Locating the pressure that yields a desired mean nearest-neighbour distance for RuWO5 (I4mm)

We determine the pressure at which RuWO5 (I4mm) attains a mean nearest-neighbour distance of 1.842 Å to within 0.001 Å, using PBEsol in VASP. No setting other than 0, 1.5, 3 and 6 GPa can be sampled.

At 0 GPa, the initial calculation yields 1.852 Å. The value obtained so far is too high. It is known that pressure usually brings the atoms closer together, so the search moves to 3 GPa and obtains 1.841 Å.

This lies within the tolerance, and the search ends after two runs. Between the runs, the exact value of 1.842 Å corresponds to about 2.73 GPa.